### Which of the films with (11-20) faces has the ionisation energy we need

Goal: find, among 9 films with (11-20) faces, a crystal whose ionisation energy is 5.46 eV give or take 0.03 eV. Method: LDA, code: VASP 6.6.1, one crystal per run.

Before starting, it helps to have the band gap of each candidate at hand. These values come from earlier calculations:

\begin{tabular}{lrrr}
\hline
candidate & crystal structure & film & band gap (eV) \\
\hline
Mg4Se3S(11-20) & R3m & 6.2 Å & 2.62 \\
Al2AsP(11-20) & R3m & 9.9 Å & 0.79 \\
Al5SbAs3P(11-20) & R3m & 8.1 Å & 0.87 \\
InCuO2(11-20) & P6\_3/mmc & 6.6 Å & 0.40 \\
ZnSiAsP(11-20) & R3m & 7.7 Å & 0.48 \\
MgGeO3(11-20) & R-3 & 7.4 Å & 2.71 \\
YAgSe2(11-20) & P3m1 & 4.1 Å & 1.69 \\
ZnCdSe2(11-20) & R3m & 8.1 Å & 1.54 \\
Ga3SbP2(11-20) & P3m1 & 4.0 Å & 1.51 \\
\hline
\end{tabular}

Earlier results for films with (11-20) faces show that those with a larger band gap mostly have a higher ionisation energy. We use this to guide the choice among the candidates. We start with MgGeO3(11-20), which gives 7.35 eV. To bring the value down we choose a smaller band gap: InCuO2(11-20) has 0.40 eV and gives 5.01 eV. A straight line through the last two results puts the target at a band gap of about 0.84 eV. Of the candidates left, Al5SbAs3P(11-20) comes nearest (0.87 eV), and it gives 5.37 eV. Since we fell short, we look for a larger band gap. Ga3SbP2(11-20), at 1.51 eV, gives 5.45 eV. The result lies within the tolerance, so this crystal is the one we wanted.